## Mean nearest-neighbour distance of MoSe2 (single layer) as a function of biaxial strain in its plane

Calculations with PBEsol in Quantum ESPRESSO are used to find the biaxial strain in its plane at which the mean nearest-neighbour distance of MoSe2 (single layer) comes to 2.5274 Å, allowing a deviation of 0.0010 Å. Calculations can be performed only at the following settings: -2, -1, 0, +1 and +2 %.

Starting at −2 %, one obtains 2.5025 Å. The value obtained so far is too low. Since stretching a crystal usually moves its atoms apart, the next run is made at −1 %, which gives 2.5081 Å.

According to a straight line through the last two points, the target lies at about +2.4 %. Of the available settings, +2 % is nearest. It yields 2.5275 Å. It agrees with the target of 2.5274 Å within the tolerance, which concludes the search.